This section searches 10 crystals of space group Cm for one whose bulk modulus is 25.6 GPa, within 5.0 GPa. Each candidate is calculated in turn with MACE-MPA-0 in MACE. Earlier calculations give the following mean nearest-neighbour distance for each of the candidates.

| candidate | mean nearest-neighbour distance (Å) |
|---|---|
| Sr2Pb2As3Cl3 | 2.8730 |
| MgZn3Se4 | 2.5007 |
| Ga2In3As3N2 | 2.2333 |
| Si3Ge2Sn3C4 | 2.0806 |
| BaSr3I4O2 | 2.8152 |
| Ta3Nb2C5 | 2.2633 |
| Zn4Cd2Te3S3 | 2.4947 |
| Mg3Hg3Se4S2 | 2.5610 |
| TaNb3As6P2 | 2.5875 |
| Si2Ge2SnPb | 2.4926 |

Since earlier results for crystals of space group Cm show that those with a larger mean nearest-neighbour distance mostly have a lower bulk modulus, the mean nearest-neighbour distance of each candidate offered a guide to where its bulk modulus would lie.

The first result is that of Zn4Cd2Te3S3: 45.1 GPa. The result is too high. Turning to a larger mean nearest-neighbour distance, the next candidate is Mg3Hg3Se4S2 (2.5610 Å), which gives 45.6 GPa. With Mg3Hg3Se4S2, the result moved in the wrong direction, so the mean nearest-neighbour distance does not fully determine the outcome. The search continues from here. With the value too high, a candidate with a larger mean nearest-neighbour distance follows. TaNb3As6P2, whose mean nearest-neighbour distance is 2.5875 Å, gives 149.6 GPa. For TaNb3As6P2, the value moved away from the target. The mean nearest-neighbour distance is evidently not the only factor, and the search continues. With the value too high, a candidate with a larger mean nearest-neighbour distance follows. Sr2Pb2As3Cl3, whose mean nearest-neighbour distance is 2.8730 Å, gives 22.6 GPa. This crystal is the one that was looked for, and the search ends after four runs.